Finding the share of Te replaced by Se at which GeTe (single layer) reaches a target lattice parameter a

To determine at which share of Te replaced by Se the lattice parameter a of GeTe (single layer) comes to 4.144 Å (within 0.010 Å), we performed a series of PBE calculations with GPAW. Runs can be carried out only at 0, 37.5, 50, 75 and 100 %, with no intermediate settings.

We began at 100 %, which yields 3.969 Å. With the first run placed at one end of the range of settings and its result too low, all remaining candidates lie on a single side. Among them, 75 % comes next, and it gives 4.041 Å. The linear estimate based on the last two runs is about 39 %, and the closest setting that can be used, 37.5 %, gives 4.143 Å. The value is within the tolerance, which ends the search.